Searching among zinc vacancies for a given defect formation energy

With MACE-MPA-0 in MACE, the defect formation energy of 10 zinc vacancies is calculated in turn to find one within 0.100 eV of 3.701 eV.

The table lists the outward shift of the neighbours of each candidate from earlier calculations.

| candidate | crystal structure | defect | mean outward shift of neighbours (Å) |
|---|---|---|---|
| Zn3TeSeS | P3m1 | Zn vacancy (next to 3 Se and 1 Te), +0.75% biaxial strain in the (0001) plane, cell of 23 atoms | -0.13 |
| Zn5HgSe6 | Pm | Zn vacancy (site 1 of 5), cell of 23 atoms | -0.09 |
| Zn2SeS | P-4m2 | Zn vacancy, cell of 31 atoms | -0.09 |
| Mg5Zn2O7 | C2/m | Zn vacancy, cell of 27 atoms | 0.11 |
| MgZn3O4 | Pm-3m | Zn vacancy, cell of 31 atoms | 0.14 |
| ThZn4 | I4/mmm | Zn vacancy (5-fold site), −1.5% biaxial strain in the (001) plane, cell of 24 atoms | -0.24 |
| Zn8Cu5 | I-43m | Zn vacancy (12-fold site), cell of 25 atoms | -0.11 |
| MgZn4SeS4 | R3m | Zn vacancy (site 1 of 4), cell of 29 atoms | -0.12 |
| Zn2AlGa3O8 | R-3m | Zn vacancy, cell of 27 atoms | 0.10 |
| Mg3Zn3SeS5 | P3m1 | Zn vacancy (site 2 of 3), cell of 47 atoms | 0.08 |

For zinc vacancies, earlier results link a larger outward shift of the neighbours to a higher defect formation energy in most cases, which guides the choice of candidate.

First comes the Zn vacancy in Zn5HgSe6, which gives 2.451 eV. The value is too low, so the Zn vacancy in Mg3Zn3SeS5 is tried next for its larger outward shift of the neighbours of 0.08 Å. It gives 3.705 eV. This crystal is the one looked for, found after two runs.